# Step by step: screening crystals of space group P3m1 for their maximum zone-centre phonon frequency without LO shift

Which of 9 crystals of space group P3m1 has a maximum zone-centre phonon frequency without LO shift of 685.6 cm⁻¹, within 20.0 cm⁻¹? We calculate the maximum zone-centre phonon frequency without LO shift with PBEsol in Quantum ESPRESSO, one candidate at a time.

The table below lists the bulk modulus of each candidate, taken from earlier calculations.

| candidate | bulk modulus (GPa) |
|---|---|
| Al3AsP2 | 81.73 |
| Cd6SeS5 | 59.38 |
| InB2AsP2 | 95.49 |
| AlGeP | 79.67 |
| Zn4Te2SeS | 57.01 |
| B3SbAs2 | 125.13 |
| CuSbS2 | 82.34 |
| B4PN3 | 253.42 |
| Cd3HgSeS3 | 58.12 |

When we look at earlier results for crystals of space group P3m1, a higher bulk modulus tends to go with a higher maximum zone-centre phonon frequency without LO shift. That gives us a sensible way to choose.

Our first calculation is for AlGeP, with a result of 432.6 cm⁻¹. The result is below the target. Following the rule of thumb, we move to a higher bulk modulus and choose B3SbAs2 (125.13 GPa), which gives 689.5 cm⁻¹. This crystal matches the target closely enough, and the search is complete.